Goal: a volume per atom of 10.459 Å³ for Ni3Cu4 (I4/mmm), within 0.040 Å³, by tuning the pressure. Calculations: PBEsol in VASP 6.6.1. For this, I am restricted to runs at 0, 4, 8, 12 and 16 GPa.

First setting tried: 0 GPa. Result: 10.881 Å³. Result is too high. From physics, pressure lowers the volume per atom. Next I ran 4 GPa, and it gave 10.665 Å³. The last two runs, joined by a straight line, point to about 7.8 GPa. The closest I can take is 8 GPa, which gives 10.472 Å³. Close enough to 10.459 Å³. Search done.

For the record, these are all the runs in the order they were made.

```json
[
  {"pressure (GPa)": 0, "volume per atom (Å³)": 10.881},
  {"pressure (GPa)": 4, "volume per atom (Å³)": 10.665},
  {"pressure (GPa)": 8, "volume per atom (Å³)": 10.472}
]
```